Using the unnamed code and PBEsol, a series of runs was performed on Ti (fcc) to locate the pressure at which its lattice parameter a equals 4.0536 Å within 0.0060 Å. Only the following settings can be computed: 0, 4, 8 and 12 GPa.

The first run, at 12 GPa, gives 3.9366 Å. The result up to this point is too low. Given that pressure usually shortens the lattice parameters, the setting 4 GPa is taken next, and it gives 4.0122 Å. According to a straight line through the last two values, the target should be met at roughly -0.4 GPa. The run at 0 GPa, the nearest setting available, gives 4.0565 Å. This value meets the target within the tolerance, and the search is therefore complete.